For Ga4As3P (Pc), the question is which biaxial strain in the (010) plane gives a volume per atom of 23.5 Å³ within 0.1 Å³. It is answered with PW91 calculations, run in GPAW. For this question the available settings are 0, +1, +2 and +3 %. No other values can be computed.

A first run is made at 0 %. It gives 23.2 Å³. It is known that stretching a crystal usually gives it more volume. As the value obtained so far is too low, the search moves to +1 %, and the result there is 23.5 Å³. The target, 23.5 Å³, is reached within the tolerance, so the search ends.